Using PET-MAD-S 1.6 in UPET, we look for the biaxial strain in the (0001) plane that brings the mean nearest-neighbour distance of In2O3 (R-3c) to 2.1057 Å, within 0.0010 Å. Now, runs can be done at -2.4, -1.6, -0.8 and 0 %, but not at any other setting.

The first run is at 0 %, and it comes out at 2.1291 Å. What we have so far is too high. Physics helps here: stretching a crystal usually moves its atoms apart. Following that, the next setting is -1.6 %, and it gives 2.1133 Å.

From the last two runs, a straight line suggests about -2.37 %. So -2.4 % is next, being the nearest we have, and it comes out at 2.1063 Å. So we have hit the target of 2.1057 Å within the tolerance, and it took three runs in total.